Target band gap in crystals of four elements

Among 12 crystals of four elements, one with a band gap of 0.816 eV, within 0.100 eV, is sought. The band gap is obtained with G0W0@PBE in VASP 6.6.1, one candidate per run. The calculations use geometries relaxed earlier with PBE.

For each candidate, the mean atomic mass is available in advance:

\begin{tabular}{lr}
\hline
candidate & mean atomic mass (u) \\
\hline
Zr2NiPtSn2 (R3m) & 112.27 \\
NaLiNb2O6 (R3) & 31.17 \\
BaZr2PbO6 (Pmm2) & 62.30 \\
Al2GaInP4 (R3m) & 45.30 \\
AlIn2SbP2 (I-4m2) & 73.39 \\
AlIn2BN4 (P3m1) & 40.43 \\
TiSiN2O (P2\_1) & 23.99 \\
BaPbAsBr (Pmm2) & 124.84 \\
BaSrSeO (P4/mmm) & 79.98 \\
Sc2AlIn3N6 (P1) & 45.45 \\
YGa2InO6 (Cm) & 43.92 \\
Zr2HfNi3Sn3 (Imm2) & 99.24 \\
\hline
\end{tabular}

The candidates are crystals of four elements. For such crystals of four elements, earlier results link a higher mean atomic mass with a smaller band gap in most cases. The choice relies on this link. For the first candidate, AlIn2BN4, the band gap comes out as 1.234 eV. The value exceeds the target, so the search moves to a higher mean atomic mass. Al2GaInP4, at 45.30 u, gives 1.928 eV. The rule of thumb fails for Al2GaInP4, whose result lies further from the target. The mean atomic mass is thus not decisive on its own, and further candidates are calculated. Since the value is above the target, a crystal with a higher mean atomic mass is chosen next. This is AlIn2SbP2 (73.39 u), which gives 0.772 eV. The result matches the target of 0.816 eV within the tolerance, so this crystal is the one sought.